This section determines the pressure at which the maximum zone-centre phonon frequency without LO shift of Si3Ge (P3m1) reaches 517.86 cm⁻¹, within 0.80 cm⁻¹. The question is answered by calculations with Tersoff in LAMMPS 22 Jul 2025. Only the settings 0, 0.5, 1 and 2 GPa are accessible to calculation.

The first run, at 2 GPa, gives 532.93 cm⁻¹. At the limit of the range the value obtained was higher than required. The search therefore moves inward to 1 GPa, for which the calculation gives 525.47 cm⁻¹. A linear estimate based on the last two results places the target near -0.02 GPa. The run is therefore made at 0 GPa, the closest available setting, and yields 517.72 cm⁻¹. With this result the target of 517.86 cm⁻¹ is met within the tolerance, and the search is complete.